The pressure at which the density of La2TeS2 (I4/mmm) reaches 5.484 g/cm³, within 0.030 g/cm³, was determined from PBE+D3 calculations performed with Quantum ESPRESSO. The search is limited to the values 0, 2, 4 and 6 GPa, at which calculations can be performed.

The search was started at 6 GPa, where 5.921 g/cm³ was found. The value obtained so far was too high. Since pressure raises the density, the search moved to 2 GPa, which gave 5.496 g/cm³. Agreement within the tolerance was thereby reached after two runs, and the search was ended.